## Search among crystals of space group P-3m1 for a set density of states at the Fermi level

The search covers 9 crystals of space group P-3m1, and ends when a candidate with a density of states at the Fermi level of 0.369 states/eV per atom, within 0.010 states/eV per atom, is found. Each r2SCAN calculation is done in the unnamed code. Previously calculated values of the volume per atom are as follows for each candidate.

| candidate | volume per atom (Å³) |
|---|---|
| ZnNiSn2 | 19.00 |
| Ti4In2BO | 15.35 |
| Ti4In2SiO | 16.55 |
| V4In2BO | 13.88 |
| Zr4In2BO | 18.67 |
| YAl2Si2 | 20.02 |
| Ti4In2NO | 14.27 |
| Hf4In2BO | 17.93 |
| Ti4In2CO | 14.65 |

For crystals of space group P-3m1, previous results suggest that the density of states at the Fermi level is mostly lower when the volume per atom is larger, and the candidates are chosen with this in mind.

The first calculation, for Ti4In2BO, gives a density of states at the Fermi level of 0.546 states/eV per atom. This is too high, so a crystal with a larger volume per atom is tried next: Zr4In2BO, whose volume per atom is 18.67 Å³. It gives 0.536 states/eV per atom. Since this lies above the target, the next candidate is YAl2Si2, with a larger volume per atom of 20.02 Å³. It gives 0.307 states/eV per atom. On a linear estimate, the target corresponds to a volume per atom near 19.65 Å³. Among the remaining crystals ZnNiSn2 is closest, at 19.00 Å³, and its result is 0.371 states/eV per atom. This is the crystal being sought, so the search ends here.